The longitudinal speed of sound of crystals of space group R3m and the selection of a candidate

In this section, 11 crystals of space group R3m were searched for one with a longitudinal speed of sound of 5.8 km/s to within 0.2 km/s. The runs were made one after another with PET-MAD-S 1.6 in UPET 0.3.1. The table below lists the mean atomic mass of the candidates, which was known before the search began.

```
candidate    mean atomic mass (u)
Si5Ge5Sn2C2                    55
ZnCd3Te3Se                    108
Al4Sb3As                       69
Zn5Cd2Se7                      79
NbAlC                          44
NaLaTeSe                       92
In4B3P7                        51
In5SbAsP3                      86
Ti4TaC2N3                      44
Na2Hf3Cl8                      67
Sc2AlGaN4                      30
```

Earlier results for crystals of space group R3m had shown that those with a higher mean atomic mass mostly had a lower longitudinal speed of sound, and this guided the choice.

1. A first calculation, for Zn5Cd2Se7, gave a longitudinal speed of sound of 4.0 km/s.
2. As the value was below the target, Si5Ge5Sn2C2 was calculated next, having a lower mean atomic mass, 55 u. It gave 5.7 km/s.

It was thus the crystal that had been looked for, with a result matching the target of 5.8 km/s.